Determination of the biaxial strain in the (0001) plane required for a target density in GaInSbP (P3m1)

The biaxial strain in the (0001) plane at which the density of GaInSbP (P3m1) reaches 5.34 g/cm³, within 0.01 g/cm³, was determined from PBEsol calculations performed with VASP 6.6.1. The available settings are restricted to -2, -1, 0, +1 and +2 %.

At 0 %, a value of 5.19 g/cm³ was obtained. The value obtained so far was too low. Since stretching a crystal usually lowers its density, the search moved to −1 %, which gave 5.27 g/cm³. A linear estimate from the previous two runs suggests −1.9 %. Accordingly, −2 % was chosen as the nearest available setting, yielding 5.34 g/cm³. This is within the tolerance, and the search was therefore ended.